We looked for the pressure at which MgH2 (rutile) has a density of 1.47 g/cm³, to within 0.01 g/cm³, using rev-vdW-DF2 in CP2K. Only the settings 0, 2.5, 5 and 7.5 GPa were available for the runs.

The first run, at 0 GPa, gave 1.40 g/cm³. Because pressure raises the density and the last result was too low, the next setting followed directly: 2.5 GPa. Its run gave 1.47 g/cm³. This was close enough to 1.47 g/cm³, which ended the search after two runs.